# Screening crystals that contain tantalum for a chosen value of the density

To find which of 14 crystals that contain tantalum reaches a density of 9.34 g/cm³ within 0.20 g/cm³, the candidates are calculated one by one with PBE in VASP.

Listed below is the mean atomic mass of each candidate, which is already known.

| candidate | mean atomic mass (u) |
|---|---|
| TaCu2Ru (P4/mmm) | 102 |
| Ti2TaNbSi2Ge2 (Pmm2) | 71 |
| TaNbV2O10 (Amm2) | 38 |
| Ta3Si4Ge2 (C222) | 89 |
| TaAlN2 (P-3m1) | 59 |
| Ta2Nb2C3N (Cmm2) | 75 |
| Na2TaNbO6 (C2) | 42 |
| Ta2VAl9 (Fmmm) | 55 |
| Li2TaNbO6 (P4/m) | 38 |
| Ti3TaN4 (P-3m1) | 48 |
| TaInSe2 (P-6m2) | 113 |
| Ta2MoSi6 (Immm) | 70 |
| TiTa2WSi4 (Pmm2) | 88 |
| TaAuO4 (P2/c) | 74 |

For crystals that contain tantalum, earlier results indicate that a higher mean atomic mass usually comes with a higher density. The search uses this as a guide.

1. For Ta2MoSi6, the first candidate, the density comes out as 8.04 g/cm³.
2. Too low a result points to a higher mean atomic mass, and TiTa2WSi4, at 88 u, is calculated next, yielding 9.45 g/cm³.

Since the result is close enough to the target of 9.34 g/cm³, this is the crystal sought, found after two runs.